Finding a target shear modulus among crystals that contain magnesium

We calculate the shear modulus of 12 crystals that contain magnesium one by one with SevenNet-l3i5+D3(BJ) in SevenNet 0.13.0 until one lands within 3.0 GPa of 32.1 GPa.

The following table gives the formation energy of the candidates, taken from earlier calculations.

| candidate | structure | formation energy (eV/atom) |
|---|---|---|
| MgZn5O6 | R3 | -1.661 |
| MgZnAlGa3O8 | R3m | -2.236 |
| MgCdH4O4 | C2/m | -1.413 |
| MgZn4CdTe6 | Cm | -0.444 |
| CaMgH4O4 | C2/m | -1.845 |
| Mg3ZnF8 | Immm | -3.299 |
| CaMg4O5 | Immm | -2.821 |
| Mg3Cd3Se5S | P3m1 | -0.906 |
| MgZnHgTe3 | C222_1 | -0.426 |
| MgZn2Cd3Te6 | P3m1 | -0.429 |
| MgZnSe2 | R3m | -0.929 |
| Mg3ZnF8 | Pmmm | -3.296 |

Within crystals that contain magnesium, a higher formation energy mostly means a lower shear modulus, as earlier results show. This trend steers the selection. We start with MgZnSe2, which gives 14.5 GPa. That is too low, so the next candidate has a lower formation energy: MgZn5O6, at -1.661 eV/atom. It gives 37.8 GPa. A linear estimate places the target at about -1.482 eV/atom in formation energy, so we run MgCdH4O4, whose formation energy of -1.413 eV/atom is nearest. The result is 32.7 GPa. The result lies within the tolerance, so this is the crystal we look for, found after three runs.